Among 13 crystals of space group P6_3/mmc, we look for a crystal whose mean nearest-neighbour distance equals 2.911 Å within 0.030 Å. Each candidate is calculated in turn with PET-MAD-S 1.6 in UPET.

For every candidate, the mean atomic mass is already known and appears in the following table.

```
candidate  mean atomic mass (u)
MoB2                         39
LaAl3C3                      37
Zr2As2S                      73
ScTaP2                       72
SrAlSn                       78
InC                          63
Mg2Cu3Si                     45
InCu2                        81
Ta2GaC                      111
Li3P                         13
Mg3Ir                        66
NaBeAs                       36
Au                          197
```

We rely on earlier results for crystals of space group P6_3/mmc, in which a higher mean atomic mass mostly accompanies a larger mean nearest-neighbour distance, to select among the candidates.

1. For Mg3Ir, the first candidate, we obtain a mean nearest-neighbour distance of 2.655 Å.
2. This is too low, so we turn to a crystal with a higher mean atomic mass: Ta2GaC, with 111 u, gives 2.334 Å.
3. With Ta2GaC, the result moves the wrong way, against the rule of thumb. This means mean atomic mass does not account for everything, and we go on with the search. Being below the target, this points to a crystal with a higher mean atomic mass, and Au, at 197 u, yields 2.917 Å.

With this result, the search finds the crystal that matches the target of 2.911 Å.